At which pressure does the band gap of AlBiO3 (cubic perovskite) reach 1.587 eV, within 0.009 eV? This is answered here by calculations with PBE in the unnamed code. Calculations are available only at the following settings: 0, 2.5, 5 and 10 GPa.

We begin at 0 GPa, where the calculation gives 1.521 eV. Run one used an extreme setting and fell short of the target. With only one direction left to try, 2.5 GPa came next and gave 1.567 eV. Going on in the same direction, the next calculation is at 5 GPa. It gives 1.612 eV. No available setting meets the target. Of the neighbouring settings 2.5 GPa and 5 GPa, whose results bracket 1.587 eV, neither is close enough, and 2.5 GPa comes nearest with 1.567 eV. Linear interpolation between them puts the target at about 3.6 GPa.